**Searching among antimony-doped crystals for a set value of substitution energy**

The goal is to find, among 11 antimony-doped crystals, a crystal with a substitution energy of 2.20 eV. A deviation of 0.08 eV is accepted. The substitution energy of each candidate is computed separately with r2SCAN+rVV10 in VASP. Earlier calculations provide one change in volume per atom per candidate. The table lists these values.

```
candidate   crystal structure                      defect  change in volume (%)
TaW3Te4Se4               P3m1  Sb-doped, cell of 36 atoms                  -0.4
WMoTeSe3                   Cm  Sb-doped, cell of 24 atoms                   0.8
WSeS                    P-6m2  Sb-doped, cell of 24 atoms                   2.2
Si3Ge4Sn                P-43m  Sb-doped, cell of 32 atoms                  -0.1
Ti2Te2C                I4/mmm  Sb-doped, cell of 25 atoms                  -0.3
TiMoTe2S2               P-6m2  Sb-doped, cell of 24 atoms                   5.4
W2Te2SeS                 P3m1  Sb-doped, cell of 24 atoms                  -0.2
PtSnSe4                 P-3m1  Sb-doped, cell of 24 atoms                   0.3
GeBi2Te4                 R-3m  Sb-doped, cell of 28 atoms                  -1.6
Sc2Ge2Te5               P-3m1  Sb-doped, cell of 36 atoms                  -0.8
GeBi2Se4                  R3m  Sb-doped, cell of 28 atoms                   1.6
```

For antimony-doped crystals, earlier results link the change in volume per atom and the substitution energy. Where the change in volume per atom is larger, the substitution energy is mostly higher. This guides the selection.

The first candidate is Sb-doped GeBi2Se4. Its substitution energy comes out as 0.16 eV.

The target is higher than this result. A candidate with a larger change in volume per atom is therefore chosen. Sb-doped TiMoTe2S2, at 5.4 %, gives 3.03 eV.

The target is lower than this result. A candidate with a smaller change in volume per atom is therefore chosen. Sb-doped WSeS, at 2.2 %, gives 2.74 eV.

The search does not find the wanted crystal. Its change in volume per atom is expected between 1.6 % and 2.2 %, according to the results and the guiding rule. No untried candidate has a change in volume per atom in that interval. The best result so far belongs to Sb-doped WSeS, with 2.74 eV. This conclusion rests on three runs in total.